## Screening crystals of space group I4/mmm that contain niobium for a given Debye temperature

The search covers 16 crystals of space group I4/mmm that contain niobium, with the goal of a Debye temperature of 237.46 K to within 20.00 K. Candidates are calculated one by one with r2SCAN as implemented in the unnamed plane-wave code.

The following table summarizes the mean nearest-neighbour distance of the candidates, as obtained in earlier calculations.

```
candidate  mean nearest-neighbour distance (Å)
NbAl5Ir2                                  2.59
TaNb2                                     2.85
Ta2NbC3                                   2.21
Ta3NbC4                                   2.23
Nb2W2C3                                   2.14
Nb3CN2                                    2.16
NbAl3                                     2.71
Nb2W3                                     2.77
Ti2NbCN2                                  2.13
Hf2Nb2C3                                  2.22
NbSi2                                     2.68
TaNb6                                     2.86
NbGe2                                     2.77
NbAl5Ni2                                  2.49
Nb2Si2C3                                  2.09
NbAl5Pt2                                  2.59
```

For crystals of space group I4/mmm that contain niobium, earlier results show a general trend: where the mean nearest-neighbour distance is larger, the Debye temperature is mostly lower. This trend guides the choice.

The first candidate is Nb2W3, whose Debye temperature comes out as 346.51 K. The value exceeds the target. The next choice is TaNb6, which has a larger mean nearest-neighbour distance of 2.86 Å, and the calculation gives 230.04 K. This crystal meets the target of 237.46 K within the tolerance, and the search ends after two runs.